Among 10 beryllium-doped crystals, one with a maximum gap near the Fermi level of 1.344 eV, to within 0.100 eV, is sought. Each candidate is calculated in turn with PBEsol in the unnamed plane-wave code. Earlier calculations provide the distance to the site's neighbours of all candidates. They are listed here.

```
candidate,crystal structure,defect,mean distance to neighbours (Å)
Ga2O3,C2/m,"Be-doped, cell of 40 atoms",1.69
CdS,zinc blende,"Be-doped, cell of 32 atoms",2.15
BaInBO3F2,P-62c,"Be-doped, cell of 48 atoms",1.53
SiC,P6_3mc,"Be-doped, cell of 48 atoms",1.90
GaSb,zinc blende,"Be-doped, cell of 32 atoms",2.45
GaBO3,R-3c,"Be-doped, cell of 40 atoms",1.52
SiO2,P3_221,"Be-doped, cell of 27 atoms",1.59
ZnTe,zinc blende,"Be-doped, cell of 32 atoms",2.46
Al5Ga2Sb2As5,R3m,"Be-doped, cell of 42 atoms",2.35
MgO2,Pa-3,"Be-doped, cell of 48 atoms",1.90
```

Earlier results for beryllium-doped crystals show that those with a larger distance to the site's neighbours mostly have a smaller maximum gap near the Fermi level. This trend guided the choice of candidates.

The first candidate is Be-doped SiO2, with a maximum gap near the Fermi level of 4.989 eV.

This is too high, so a crystal with a larger distance to the site's neighbours is next: Be-doped GaSb, at 2.45 Å. It gives 0.248 eV.

The result falls short of the target. Be-doped Al5Ga2Sb2As5, whose distance to the site's neighbours is smaller at 2.35 Å, follows and gives 0.347 eV.

Too low, so the search moves to a smaller distance to the site's neighbours. Be-doped CdS, with 2.15 Å, gives 1.145 eV.

Since the value is below the target, Be-doped SiC is chosen for its smaller distance to the site's neighbours of 1.90 Å. Its result is 1.428 eV.

This is the crystal sought. The search took five runs.